### Dependence of the volume per atom of In3Ni2 (P-3m1) on strain along [11-20] under uniaxial stress

This section finds the strain along [11-20] under uniaxial stress giving In3Ni2 (P-3m1) a volume per atom of 16.82 Å³, within 0.01 Å³, using LDA calculations in CP2K. Calculations are available only at -1.6, -0.8, 0, +0.8 and +1.6 %.

The first run, at 0 %, gives 16.87 Å³. -1.6 % is chosen next. The value so far is too high, and stretching a crystal usually gives it more volume. The run with -1.6 % gives 16.78 Å³.

A straight line through the last two runs reaches the target at about -0.89 %. The nearest available setting is -0.8 %, which gives 16.82 Å³. With 16.82 Å³ at -0.8 %, the target of 16.82 Å³ is met after three runs.